Finding the pressure that gives CO2 (P3_221) a chosen effective electron mass

Using GLLB-SC in GPAW, I searched for the pressure at which CO2 (P3_221) has an effective electron mass of 1.222 mₑ, with a tolerance of 0.004 mₑ. The geometries come from an earlier relaxation with PBEsol. Only a fixed set of settings was available for the calculations, namely 0, 2.5, 5, 7.5 and 10 GPa, so the answer has to be one of these.

Starting at 0 GPa gives a value of 1.306 mₑ.
The first run used the setting at one end of the available range, and the value it gave was too high. This meant that only the settings on one side of it were left to try, so the next run used 2.5 GPa, which gave 1.263 mₑ.
A linear estimate based on the last two runs gives about 4.9 GPa. The nearest available setting is 5 GPa, and there the result is 1.241 mₑ.
A straight line through the last two runs reaches the target at about 7.2 GPa. The nearest available setting is 7.5 GPa, which gives 1.233 mₑ.
A linear estimate from the last two runs puts the target at roughly 10.9 GPa, so the next run was at 10 GPa, the closest setting available. It gives 1.220 mₑ.
This lies close enough to the target of 1.222 mₑ, and the search was therefore stopped after five runs.